For MnBrN (P-6m2), the pressure giving a volume per atom of 17.5 Å³, with a tolerance of 0.1 Å³, was searched for. The calculations were carried out at the rVV10 level using the unnamed plane-wave code. Only the settings 0, 1, 2, 3 and 4 GPa can be used for the runs.

The starting point was 0 GPa, for which 18.8 Å³ was found. So far the result is too high. It is known that pressure lowers the volume per atom. Accordingly, 1 GPa is chosen as the next setting, and 18.3 Å³ is obtained.

A linear estimate from the two most recent runs gives about 2.6 GPa. Since 3 GPa is the nearest available setting, it was used. The result was 17.5 Å³. The tolerance is met, and the search is concluded with three runs in total.